Finding the biaxial strain in the (001) plane at which ZrSnPb2O6 (Pmm2) reaches a target mean nearest-neighbour distance

To find the biaxial strain in the (001) plane at which the mean nearest-neighbour distance of ZrSnPb2O6 (Pmm2) is 2.158 Å, within 0.001 Å, I ran a series of calculations with PBE in CP2K. I should add that I can only run the calculations at -1, -0.5, 0, +0.5 and +1 % and at nothing in between.

At 0 %, the first calculation came out at 2.153 Å. Since the value was too low and stretching a crystal usually moves its atoms apart, the sensible next step was +0.5 %. It gave 2.158 Å. Since this lies within the tolerance, the search was complete after two runs.